At which pressure does the lattice parameter c of LiBO2 (P2_1/c) come to 5.83 Å, within 0.03 Å? Calculations with PET-OMAD-S, performed in UPET, are used to answer this. Only the following settings can be evaluated: 0, 2, 4 and 6 GPa.

The search begins at 0 GPa, which gives 6.44 Å. The value so far is too high. Since pressure usually shortens the lattice parameters, the next run uses 2 GPa, which gives 6.17 Å. The linear estimate based on the last two runs is approximately 4.5 GPa. The closest setting that can be used is 4 GPa, and it yields 5.99 Å. From a straight line through the previous two points, the target should be reached at roughly 5.8 GPa. The next run, at 6 GPa, gives 5.83 Å. This satisfies the tolerance, and the search is concluded.

A summary of the runs, arranged in the order in which they were made, is given in the following table.

| pressure (GPa) | c (Å) |
|---|---|
| 0 | 6.44 |
| 2 | 6.17 |
| 4 | 5.99 |
| 6 | 5.83 |